The question here is at which biaxial strain in the (0001) plane the volume per atom of HfReSe2S2 (P3m1) reaches 21.1 Å³, within 0.1 Å³. We answer it with PBE+D3(BJ) calculations in VASP 6.6.1. The settings we can run are -1.5, 0, +1.5 and +3 %, and those are the only ones available to us.

First we try 0 %. The result is 20.5 Å³.

Here the physics tells us where to go: stretching a crystal usually gives it more volume. Our value is too low, so we step to +3 % and get 21.6 Å³.

If we draw a straight line through the last two points, it hits the target near +1.6 %. So we run at +1.5 %, the closest available setting, and get 21.1 Å³.

Close enough, so no further runs are needed.